## Finding the strain along [0001] under uniaxial stress that gives Sc2AlGaS6 (R3) a chosen volume per atom

We want the strain along [0001] under uniaxial stress that brings the volume per atom of Sc2AlGaS6 (R3) to 19.26 Å³, to within 0.02 Å³. Calculations with PBEsol in ABINIT are used to find it. The available settings are -2, -1, 0, +1 and +2 %. Calculations at any other setting cannot be requested.

The search begins with a run at 0 %, which gives 19.18 Å³.
So far the result is too low, and stretching a crystal usually gives it more volume. The search therefore moves to +1 %, on the side that corrects this, and obtains 19.27 Å³.
The result is within the tolerance, which ends the search.